Our goal is a volume per atom of 25.58 Å³ for NaPdPSe4 (I4/mcm), within 0.02 Å³, and the setting we can change is the biaxial strain in the (100) plane. We find it by running PET-OMAD-S calculations in UPET. We cannot choose any setting we like here. The only ones we can run are -1.5, -1, -0.5 and 0 %.

As a starting point we choose -1 %, and the calculation gives 25.45 Å³. Let us use what we know from physics. The current value is too low, and stretching a crystal usually gives it more volume. That points us toward 0 %, and the calculation gives 25.74 Å³.

A straight line through the last two runs reaches the target at about -0.55 %. The nearest setting available is -0.5 %, and it gives 25.59 Å³. This is within the tolerance, so we stop. In total the search needed three runs.